# Which of the crystals that contain magnesium meets a target minimum direct gap

Here the question is which of 9 crystals that contain magnesium reaches a minimum direct gap of 5.082 eV, within 0.200 eV. We answer it by calculating one candidate after another with r2SCAN+D4 in VASP 6.6.1. All calculations start from structures that PBE had already relaxed. The known mean atomic mass of the candidates is collected in the following table.

```
candidate           mean atomic mass (u)
MgZn6O7 (Imm2)                        38
MgO (zinc blende)                     20
BaMgC2O6 (R-3c)                       28
MgF2 (Pa-3)                           21
CsMgCl3 (P6_3/mmc)                    53
MgZnCd2O4 (P3m1)                      47
Mg2CdAsP (P3m1)                       53
MgZn3O4 (Amm2)                        36
MgZnO2 (R-3m)                         30
```

Earlier results for crystals that contain magnesium show that those with a higher mean atomic mass mostly have a smaller minimum direct gap, and this guides the choice of the next candidate.

First in line is MgF2, with a calculated minimum direct gap of 7.628 eV. That is too high, so the next candidate has a higher mean atomic mass: MgZn3O4, at 36 u. It gives 1.691 eV. The last two results, joined by a straight line, reach the target at a mean atomic mass of about 27 u. Next comes BaMgC2O6, the closest left at 28 u, which gives 5.110 eV. This meets the target of 5.082 eV, so this crystal is the one sought.